At which biaxial strain in the (100) plane does the density of states near the Fermi level of AuRuGe2 (Pmn2_1) reach 0.261 states/eV per atom? A deviation of 0.004 states/eV per atom is allowed. The runs use PBEsol in GPAW. The settings at which a calculation may be performed are restricted to -2, -1, 0, +1 and +2 %.

At 0 %, the first run yields 0.328 states/eV per atom. The value is too high. With one run, the direction is open. A second run at -2 % yields 0.251 states/eV per atom. The target lies between the results at -2 % and 0 %. So the next run is at -1 %, between them. It gives 0.273 states/eV per atom. The available settings cannot reach 0.261 states/eV per atom. The target lies between the results of the neighbours -2 % and -1 %. Each result is outside the tolerance. The nearer one belongs to -2 %: 0.251 states/eV per atom. On a straight line, the target would be reached at about -1.5 %.